## Biaxial strain in the (0001) plane and the minimum direct gap of CuRhO2 (R-3m)

For CuRhO2 (R-3m), the biaxial strain in the (0001) plane is sought at which the minimum direct gap equals 1.062 eV, with a tolerance of 0.010 eV. The values are obtained from calculations with PBEsol in SIESTA. Only the settings -1.5, 0, +1.5 and +3 % are accessible to calculation.

The starting point is 0 %, which gives 0.926 eV.

The result lies below the target. Since one run alone does not show which way to go, a further calculation follows at -1.5 %. It yields 0.844 eV.

According to a linear estimate from the last two runs, the target lies at about +2.5 %. The calculation is carried out at +3 %, the nearest available setting, and produces 1.066 eV.

This value lies within the tolerance, and the search concludes.